The aim is to find, among 11 crystals that contain manganese, one with a volume per atom of 11.00 Å³ within 0.10 Å³. Candidates are calculated one by one using PBEsol in VASP. For all candidates, the mean atomic mass is available in advance:

```
candidate	structure	mean atomic mass (u)
MnFeCo2P2	Pmn2_1	48.4
MnCuPd2	Heusler	82.8
MnGa2Hg2	Fmmm	119.1
Mn3GaFe3P	P-4m2	54.1
MnFe2CoNi2Pd2	Pmmm	69.5
MnCr3GaIn	P4mm	65.9
Mn6ZnSnC2	P4/mmm	53.8
Mn2Zn4FePt	Pmmm	77.8
MnFe2Ni5Pd4	Pmm2	73.8
Mn2Cr	Fmmm	54.0
Mn2Ga	I4/mmm	59.9
```

Among crystals that contain manganese, a higher mean atomic mass has mostly gone with a larger volume per atom in earlier results. The search uses this to decide which candidate to try.

The calculation for MnGa2Hg2, the first candidate, yields a volume per atom of 19.71 Å³. Since the value is too high, Mn6ZnSnC2 is tried next because of its lower mean atomic mass of 53.8 u. Its result is 11.06 Å³. That matches the target within the tolerance, and the search stops.